Which of the crystals that contain gallium has the wanted formation energy

The question is which of 11 crystals that contain gallium has a formation energy of -0.91 eV/atom, within 0.06 eV/atom. The formation energy is calculated for one candidate at a time with LAK in VASP.

The candidates and their known mean atomic masses are:

```json
[
  {"candidate": "YAl2GaN4 (Cm)", "mean atomic mass (u)": 33.58},
  {"candidate": "AlGa3B2N6 (Cm)", "mean atomic mass (u)": 28.48},
  {"candidate": "Sc2Ga2InN5 (R-3m)", "mean atomic mass (u)": 41.42},
  {"candidate": "Ga3InAs4 (P-4m2)", "mean atomic mass (u)": 77.96},
  {"candidate": "AlGa2B3N6 (P31m)", "mean atomic mass (u)": 23.57},
  {"candidate": "Al2GaB3Sb6 (P3m1)", "mean atomic mass (u)": 73.89},
  {"candidate": "GaInN2 (P3m1)", "mean atomic mass (u)": 53.14},
  {"candidate": "Li3Al2GaO6 (P31m)", "mean atomic mass (u)": 20.04},
  {"candidate": "AlGa (CsCl type)", "mean atomic mass (u)": 48.35},
  {"candidate": "GaB2PN2 (P3m1)", "mean atomic mass (u)": 25.06},
  {"candidate": "AlGa4Sb4As (Cm)", "mean atomic mass (u)": 86.78}
]
```

Among crystals that contain gallium, the mean atomic mass and the formation energy have mostly risen together in earlier results: where the mean atomic mass is higher, the formation energy is usually higher. The search uses this as a guide.

First candidate: Li3Al2GaO6, with a formation energy of -2.53 eV/atom. Too low, so I pick Al2GaB3Sb6, whose mean atomic mass is higher at 73.89 u. Its result is 0.25 eV/atom. The last two results, on a straight line, call for a mean atomic mass near 51.42 u. GaInN2 comes closest with 53.14 u and gives -0.36 eV/atom. A linear estimate from the last two results gives a mean atomic mass of about 34.43 u. The closest remaining candidate is YAl2GaN4 (33.58 u). Its result is -1.19 eV/atom. A straight line through the last two results puts the target at a mean atomic mass of about 40.18 u. Of those left, Sc2Ga2InN5 comes nearest (41.42 u). It gives -0.84 eV/atom. Summary after five runs: the search found no crystal. With -0.91 eV/atom as the target, the search rule and the results in hand place the wanted mean atomic mass between 33.58 u and 41.42 u, and no remaining candidate has a value there. The closest result was -0.84 eV/atom, for Sc2Ga2InN5.